Finding a target maximum zone-centre phonon frequency without LO shift among crystals that contain germanium

The question is which of 12 crystals that contain germanium has a maximum zone-centre phonon frequency without LO shift of 978 cm⁻¹, within 30 cm⁻¹. The maximum zone-centre phonon frequency without LO shift is calculated for one candidate at a time with PBEsol in Quantum ESPRESSO 7.5.

The volume per atom of each candidate, known from earlier calculations, is listed in the table below.

```
candidate  structure  volume per atom (Å³)
MgGeO3          Cmcm                  9.19
SiGe2SnO8       P2/m                  9.66
ZnGeO3          Amm2                 14.30
Si5GeN8        F-43m                  8.54
Ge2SiN4       spinel                  9.40
PtWGe2       Heusler                 14.87
GeC             P3m1                 11.89
PdGe2       fluorite                 17.83
MgGeN2          P3m1                 11.98
TiTaGe2         Pmmm                 15.83
ZrGe2SnO6        R3m                 13.95
LiNi2Ge      Heusler                 10.96
```

For crystals that contain germanium, earlier results indicate that the maximum zone-centre phonon frequency without LO shift is mostly lower when the volume per atom is larger. This trend was applied when selecting candidates.

1. ZrGe2SnO6 is calculated first, and its maximum zone-centre phonon frequency without LO shift comes out as 774 cm⁻¹.
2. The value lies below the target, and a candidate with a smaller volume per atom is taken: MgGeN2 (11.98 Å³), which gives 819 cm⁻¹.
3. Since the value is too low, a smaller volume per atom is looked for. LiNi2Ge (10.96 Å³) is chosen and gives 476 cm⁻¹.
4. Against the rule of thumb, LiNi2Ge led further from the target, which shows that more than the volume per atom matters. The search is continued nonetheless. With the result below the target, Si5GeN8 is calculated next, as its volume per atom of 8.54 Å³ is smaller. This yields 961 cm⁻¹.

This crystal matches the target of 978 cm⁻¹ within the tolerance and is taken as the result of the search.